Volume per atom of Mg2Ag2CO (R3m) as a function of biaxial strain in the (0001) plane

This part of the data set records a search for the biaxial strain in the (0001) plane that brings the volume per atom of Mg2Ag2CO (R3m) to 15.12 Å³, to within 0.02 Å³, using calculations with PBEsol in VASP. Calculations in this data set can be run only at -0.8, 0, +0.8 and +1.6 %, and no intermediate settings are available.

Starting at 0 %, the value obtained is 14.85 Å³.
The result up to here was too low. Given that stretching a crystal usually gives it more volume, the appropriate next setting was +0.8 %, and it gave 14.98 Å³.
Drawing a straight line through the two most recent results puts the target at about +1.66 %. The closest setting that can be used is +1.6 %, which gives 15.12 Å³.
This is within the tolerance of the target, so the search ended here after three runs.

The runs described above are summarised in the table that follows, listed in the order in which they were run.

| strain (%) | volume per atom (Å³) |
|---|---|
| 0 | 14.85 |
| 0.8 | 14.98 |
| 1.6 | 15.12 |